# Which of the crystals that contain selenium reaches the wanted band gap

This section describes a search among 13 crystals that contain selenium for a band gap of 0.615 eV, within a tolerance of 0.050 eV. Each candidate was calculated in turn with revPBE+D3(BJ) as implemented in CP2K. Below, the candidates are listed together with their mean nearest-neighbour distance from earlier calculations.

| candidate | structure | mean nearest-neighbour distance (Å) |
|---|---|---|
| Zn5TeSe4 | I-4m2 | 2.4669 |
| Cd5TeSe4 | I-4m2 | 2.6660 |
| Cd2SeS | P-4m2 | 2.5650 |
| Hg5TeSe4 | I-4m2 | 2.6891 |
| GaSe | P6_3/mmc | 2.4564 |
| BiSb3Te5Se | R3m | 3.0015 |
| AuBiSe2 | R-3m | 2.8160 |
| BaSeO4 | F-43m | 1.9346 |
| AgBiSe2 | I4_1/amd | 2.8403 |
| AlGaIn2Se6 | P-6m2 | 2.5591 |
| Cd2HgSe2S | I-4m2 | 2.5957 |
| LiGaSe2 | R3m | 2.3711 |
| AlInSe3 | P6_3/mmc | 2.5351 |

For crystals that contain selenium, earlier results indicate that the band gap is mostly smaller where the mean nearest-neighbour distance is larger. The choice of candidates follows this trend. The search begins with Zn5TeSe4. Its band gap is 1.216 eV. This is above the target, so we turned to Cd5TeSe4, whose mean nearest-neighbour distance of 2.6660 Å is larger. Its result is 0.584 eV. The search is complete: this is the crystal being looked for.